# Finding the share of Ti replaced by Zr that gives TiSiO4 (P2) a chosen band gap

Our task is to find the share of Ti replaced by Zr for which the band gap of TiSiO4 (P2) comes to 4.001 eV, allowing a deviation of 0.040 eV. The calculations are done with PBE in VASP 6.6.1. Only a fixed set of settings is available for the runs, namely 0, 33.3, 66.7 and 100 %.

To start, we try 0 %, which gives 3.862 eV. With the starting setting at one extreme and its result too low, the remaining options all lay in one direction. Following that direction, 66.7 % was run next and gave 4.115 eV. The last two runs define a straight line, and it meets the target at about 37 %. Since 33.3 % is the nearest setting we can use, we run there and find 4.016 eV. The value is within the tolerance, which completes the search after three runs.